Which of 13 crystals that contain tin has a mean nearest-neighbour distance of 2.41 Å, within 0.02 Å? To find out, the mean nearest-neighbour distance was calculated for one candidate after another with WC in SIESTA 5.4.2.

The following table lists the known mean atomic mass of each candidate.

| candidate | structure | mean atomic mass (u) |
|---|---|---|
| Cu2AgAuPd2Sn2 | Pm | 110 |
| InNiAuSn | P3m1 | 122 |
| ZrNi2Sn | P6_3/mmc | 82 |
| BaTi2SnO6 | Amm2 | 45 |
| Sr2TiSnO6 | P4/mmm | 44 |
| BaCaSn2O6 | Fm-3m | 51 |
| Cu3Sn | Fm-3m | 77 |
| Ge2Sn5C3 | P3m1 | 77 |
| GeSn | Pmna | 96 |
| MgSnSe2 | P4/mmm | 75 |
| Ni4Si3Sn | Pmm2 | 55 |
| ZnAg2SnS4 | I-42m | 66 |
| HfPtSn2Se8 | C2/m | 104 |

The choice of candidates was guided by earlier results for crystals that contain tin, in which a higher mean atomic mass is mostly accompanied by a larger mean nearest-neighbour distance.

For the first candidate, BaCaSn2O6, the mean nearest-neighbour distance is 2.22 Å. The result falls short of the target, so MgSnSe2 was chosen for its higher mean atomic mass (75 u). It gives 2.90 Å. A linear estimate based on the last two results suggests a mean atomic mass of about 58 u. Of the remaining crystals, Ni4Si3Sn (55 u) lies nearest to this, and its result is 2.37 Å. The last two results give a linear estimate of about 57 u for the mean atomic mass. Among those left, ZnAg2SnS4 comes nearest at 66 u, and its result is 2.41 Å. This is close enough to 2.41 Å to meet the tolerance, so this crystal is the one that was wanted.